Screening crystals with the cubic perovskite structure by maximum instantaneous d-shell moment

I looked for one of 9 crystals with the cubic perovskite structure with a maximum instantaneous d-shell moment of 1.472 μB within 0.030 μB, calculating the candidates one by one with PBEsol+DMFT in w2dynamics 1.1.5 on the bands of Quantum ESPRESSO 7.5. Bear in mind that the structures were relaxed with a different method, r2SCAN, before these runs. The calculations assume a paramagnet at 600 K.

For each candidate, the maximum lasting d-shell moment is known from earlier work, and I've listed it below.

```
candidate	max. lasting moment of a d shell (μB)
BaRuO3	1.091
TiPbS3	0.032
LuCuO3	0.085
BaMoO3	0.619
YCuO3	0.092
BaVO3	0.467
NbPbO3	0.198
SrVO3	0.400
SrFeO3	3.703
```

Within crystals with the cubic perovskite structure, earlier results point to a larger maximum instantaneous d-shell moment for those with a larger maximum lasting d-shell moment in most cases, so I used that as a guide.

First up was BaRuO3, at 1.795 μB. Since the result is above the target, I picked BaMoO3, whose maximum lasting d-shell moment is smaller, at 0.619 μB. It came out at 1.809 μB. The value for BaMoO3 moved away from the target rather than towards it, a sign that the maximum lasting d-shell moment alone doesn't decide things. With the result too high, I turned to NbPbO3, which has a smaller maximum lasting d-shell moment (0.198 μB), and obtained 1.490 μB. So this is the crystal in question, and the search ended after three runs.